The aim is to identify which of 11 crystals that contain sulfur has a band gap of 0.61 eV, within 0.08 eV. The band gap is calculated for one candidate at a time, using PBE in ABINIT.

The following table gives the formation energy of each candidate, taken from previous calculations.

```
candidate             formation energy (eV/atom)
CaOsS3 (I4/mcm)                           -0.673
Ti2Si2SN4O (Cm)                           -1.367
HfSnS4 (I4_1/a)                           -0.817
MgZn2Cd3Se2S4 (P3m1)                      -0.773
CdHgSeS (P3m1)                            -0.388
ZrSnS4 (Imma)                             -0.901
NaSbSeS (R3m)                             -0.642
ZnPbS2 (P-4m2)                            -0.498
ZnS (wurtzite)                            -0.817
Ta2SbPS2 (Cm)                             -0.599
Li2ScAsS4 (C2/m)                          -1.182
```

Earlier results for crystals that contain sulfur show that those with a higher formation energy mostly have a smaller band gap. This relation is used to guide the choice of candidates.

The search begins with HfSnS4. Its band gap is calculated to be 0.19 eV. As the result is too low, a candidate with a lower formation energy is taken next. For ZrSnS4 (-0.901 eV/atom), the calculation gives 0.29 eV. On a linear estimate from the last two results, the target corresponds to a formation energy of about -1.170 eV/atom. The candidate nearest to this is Li2ScAsS4, at -1.182 eV/atom, and the calculation gives 1.62 eV. The search ends without a match. Based on the results so far and the rule that guided the search, the wanted crystal should have a formation energy between -1.182 eV/atom and -0.901 eV/atom, but none of the remaining candidates falls in that interval. After three runs, the closest result was that of ZrSnS4, at 0.29 eV.